# Tuning the minimum direct gap of BSbO4 (I-4) by thickness of a film with (100) faces

This entry determines the thickness of a film with (100) faces at which the minimum direct gap of BSbO4 (I-4) reaches 3.37 eV, within 0.05 eV, using PBEsol calculations in VASP 6.6.1. Calculations are available only at the following settings: 4.8, 7.2, 9.6 and 12 Å.

The search begins at 7.2 Å, with a result of 2.71 eV.
Since one run cannot show the direction, a second is made at 4.8 Å after this low value. It returns 3.35 eV.
The search is complete after two runs, since the result lies within the tolerance.